Calculations in GPAW 26.7.0 with r2SCAN are used here. They should find the biaxial strain in the (001) plane at which GeC (rock salt) reaches a volume per atom of 10.083 Å³, within 0.030 Å³. For this search, the available settings are -3, -1.5, 0, +1.5 and +3 %. Values in between cannot be calculated.

The first run, at 0 %, gives 10.251 Å³.

Here the result is too high. It is known that stretching a crystal usually gives it more volume. Following this, we try -3 %. It yields 9.957 Å³.

Draw a straight line through the last two results. It hits the target at about -1.7 %. We run the nearest setting, -1.5 %, and get 10.089 Å³.

The result matches 10.083 Å³ within the tolerance. We stop here.